For AlAs (zinc blende), the aim was to find the strain along [001] under uniaxial stress at which the volume per atom came to 22.81 Å³, to within 0.02 Å³. This was done by calculations with PBE+D3(BJ), using CP2K 2026.2. Only the settings -2.4, -1.2, 0, +1.2 and +2.4 % were open to calculation.

The value obtained in the first run, at 0 %, was 22.91 Å³. Because stretching a crystal usually gives it more volume, and the value up to this point was too high, -2.4 % was taken as the next setting. It yielded 22.73 Å³. A linear estimate from the last two runs placed the target near -1.3 %. The run was made at the nearest available setting, -1.2 %, and gave 22.82 Å³. It fell within the tolerance, so the search stopped at this point.

The entries in the table below follow the sequence in which the calculations were performed.

```
strain (%)  volume per atom (Å³)
0                          22.91
-2.4                       22.73
-1.2                       22.82
```